Task: find the thickness of a film with (100) faces at which the mean nearest-neighbour distance of VO2 (rutile) reaches 1.8030 Å, within 0.0030 Å. Calculations use PBE in VASP. Runs can only be made at the following settings: 4.6, 6.9, 9.2 and 11.5 Å.

Run 1 at 6.9 Å: 1.8418 Å. Above target. A run at 4.6 Å is added to determine the direction and returns 1.8027 Å. The search ends here, since the result is close enough to the target. Total: two runs.